This search goes through 11 crystals that contain nickel to find one with a maximum atomic spin moment of 0.657 μB within 0.100 μB. The calculations use optB88-vdW in SIESTA, one crystal at a time. These calculations start from structures that had previously been relaxed with PBE. The table below gives the density of states near the Fermi level of the candidates, as obtained in earlier calculations.

| candidate | structure | DOS within 0.2 eV of the Fermi level (states/eV per atom) |
|---|---|---|
| Ni3Pt | P2/m | 1.409 |
| NiRu | Cmmm | 1.831 |
| FeNi4 | C2/m | 1.253 |
| MnFeNi2 | Pmmm | 0.893 |
| MnNiAs2 | P-3m1 | 0.601 |
| FeNi3 | Cu3Au type | 0.746 |
| NiCu | P4/nmm | 1.099 |
| MnFe3Ni3Pd | P4mm | 0.770 |
| NiAu | R-3m | 1.254 |
| Mn3CoNiPd | P4mm | 0.525 |
| FeCo3Ni4 | P2/m | 1.125 |

Earlier results for crystals that contain nickel show that those with a higher density of states near the Fermi level mostly have a smaller maximum atomic spin moment. This guides the choice of the next candidate. Starting with FeNi4, we obtain a maximum atomic spin moment of 2.724 μB. Since the value is too high, the next candidate is NiRu, with a higher density of states near the Fermi level of 1.831 states/eV per atom. Its result is 0.002 μB. To bring the value up, we go to a lower density of states near the Fermi level. The candidate Ni3Pt, at 1.409 states/eV per atom, gives 0.683 μB. It matches the target of 0.657 μB within the tolerance, and the search stops after three runs.